**Which pressure brings the band gap of KNaTa2O6 (Amm2) to a set value**

At which pressure does KNaTa2O6 (Amm2) have a band gap of 2.19 eV, within 0.01 eV? To find out, we run LDA calculations in GPAW at several settings. Before these calculations, the structures were relaxed with PBEsol, which is not the method used for the values themselves. Calculations are available only at 0, 2.5, 5, 7.5 and 10 GPa, so the answer has to be chosen from among these settings.

Starting at 2.5 GPa, the result is 2.13 eV. The result falls short of the target, and one run cannot tell us which way to go. A second run at 7.5 GPa gives 2.17 eV. Taking the last two runs as points on a straight line puts the target at roughly 10.0 GPa. Running at 10 GPa, as near to that as the settings allow, gives 2.19 eV. With this result inside the tolerance, the search is finished.

The table below lists every run described above, in the order in which it was carried out.

```
pressure (GPa)  band gap (eV)
2.5                      2.13
7.5                      2.17
10                       2.19
```